The task is to find the biaxial strain in the (010) plane at which Ti3N2O3 (Cm) has a mean nearest-neighbour distance of 1.9285 Å, to within 0.0005 Å. I use PET-OMAD-S in UPET for the runs. In this workflow I am limited to the settings -1, -0.5, 0, +0.5 and +1 %.

At -1 %, the first calculation yields 1.9191 Å.

So far the result has been too low. Stretching a crystal usually moves its atoms apart, which is why I chose -0.5 % for the next run. The result was 1.9222 Å.

A linear estimate from the last two runs puts the target near +0.52 %, so I run at +0.5 %, the closest setting available. It gives 1.9275 Å.

Moving the same way again, I run at +1 %, since the last step did not go far enough. The result is 1.9299 Å.

Between the neighbouring settings +0.5 % and +1 % the result passes 1.9285 Å, but it lands within the tolerance at neither. The nearest result is 1.9275 Å, at +0.5 %. A straight-line estimate places the target at about +0.71 %.